# A crystal with a chosen density among crystals that contain indium

Among 12 crystals that contain indium, we look for a crystal whose density equals 4.4 g/cm³ within 0.1 g/cm³. Each candidate is calculated in turn with LDA in SIESTA.

The following table gives the mean atomic mass of each candidate, available before the search.

| candidate | mean atomic mass (u) |
|---|---|
| GaInTeSe (Cm) | 97.8 |
| AlInAsP (Pm) | 61.9 |
| Al2Ga5InTe8 (P3m1) | 96.1 |
| GaInGeTe4 (I-4m2) | 109.7 |
| In3CuP2Te2 (P-4m2) | 90.6 |
| Ga2InSbAs2 (P3m1) | 87.6 |
| Ga3InTe4 (I-42m) | 104.3 |
| ScGa2InO6 (R3) | 39.5 |
| InAg6Pb (P4/mmm) | 121.2 |
| Ga2In4Sb3As3 (P-4m2) | 99.1 |
| Mg2In2HgPb (Pm) | 114.3 |
| Ga2InN3 (P3m1) | 49.4 |

For crystals that contain indium, earlier results link a higher mean atomic mass to a higher density in most cases, which directs the search.

The first candidate, Mg2In2HgPb, gives 8.3 g/cm³.

This is too high, so we turn to a crystal with a lower mean atomic mass: AlInAsP, with 61.9 u, gives 4.3 g/cm³.

This crystal meets the requirement, and no further candidates need checking.